I looked for a crystal among 10 crystals of three elements whose band gap is 0.476 eV, allowing 0.100 eV either way, using PBEsol+D3(BJ) in VASP 6.6.1 on one candidate at a time.

For reference, here is the volume per atom of every candidate from earlier calculations.

| candidate | volume per atom (Å³) |
|---|---|
| MgGeP2 (I-42d) | 21.46 |
| Zn5TeSe4 (I-4m2) | 22.73 |
| Hg5TeSe4 (I-4m2) | 29.12 |
| LiAlSi (half-Heusler) | 16.52 |
| Hg3PbTe4 (P-43m) | 36.23 |
| LiBeAs (P4/nmm) | 13.41 |
| LiHO (P4/nmm) | 7.95 |
| Cd5TeSe4 (I-4m2) | 28.43 |
| In4SbAs3 (P-43m) | 28.88 |
| Ge2N2O (Imm2) | 13.75 |

For crystals of three elements, earlier results suggest that the band gap is mostly smaller when the volume per atom is larger. I pick the next candidate with this in mind. My first calculation is for Zn5TeSe4. The result is 1.105 eV. The result is too high. Next is Cd5TeSe4, whose volume per atom is larger at 28.43 Å³, and it gives 0.430 eV. This is the crystal I was looking for.